WC calculations with FLEUR locate the biaxial strain in its plane giving WMoSe4 (single layer) a band gap of 1.271 eV (tolerance 0.020 eV). Geometries come from an earlier relaxation with r2SCAN. Calculations are available only at 0, +1, +2 and +3 %.

A first calculation at 0 % yields 1.456 eV. The first run, at an extreme setting, gave a value too high, so only settings on one side remain. +1 % is next and gives 1.364 eV. The last two results, joined by a straight line, meet the target near +2.0 %. At +2 %, the closest available setting, the value is 1.268 eV. This satisfies the tolerance, and the search is complete after three runs.

The complete sequence of runs is given in the following table.

| strain (%) | band gap (eV) |
|---|---|
| 0 | 1.456 |
| 1 | 1.364 |
| 2 | 1.268 |